### Search among crystals that contain lanthanum for a chosen mean nearest-neighbour distance

The aim is to find, among 14 crystals that contain lanthanum, a crystal whose mean nearest-neighbour distance is 1.9975 Å to within 0.0400 Å. The mean nearest-neighbour distance was computed with r2SCAN in the unnamed code, one candidate at a time. The mean atomic mass of every candidate is known in advance and is listed below.

| candidate | structure | mean atomic mass (u) |
|---|---|---|
| LaZnNiSi | Cmmm | 72.77 |
| NaSrLaTeO6 | F-43m | 47.31 |
| LaNi2Ge2 | I4/mmm | 80.31 |
| LaNiSi | I4_1md | 75.23 |
| La2Pd4AsP3 | Amm2 | 87.13 |
| La3Ta2N3O4 | I-4m2 | 73.72 |
| La2MgSiO6 | R-3 | 42.62 |
| La2BiClF2 | P4mm | 93.37 |
| Sr2LaNbO6 | Fm-3m | 50.30 |
| LaInO3 | R-3c | 60.35 |
| LaIr2Si2 | I4/mmm | 115.90 |
| LaSc2AlO6 | R3 | 35.18 |
| Cs3La3Si2Cl4 | Cc | 84.45 |
| La7Pd3 | P6_3mc | 129.16 |

Earlier results for crystals that contain lanthanum show that those with a higher mean atomic mass mostly have a larger mean nearest-neighbour distance. We use this to guide the choice of candidates.

For the first candidate, La7Pd3, the calculation yields a mean nearest-neighbour distance of 2.9796 Å. Too high a value calls for a lower mean atomic mass. The next candidate is Sr2LaNbO6, at 50.30 u, and it gives 2.2275 Å. The value lies above the target. A crystal with a lower mean atomic mass is therefore next: La2MgSiO6, whose mean atomic mass is 42.62 u. It gives 1.9612 Å. This crystal therefore meets the requirement, and no further candidates need to be calculated.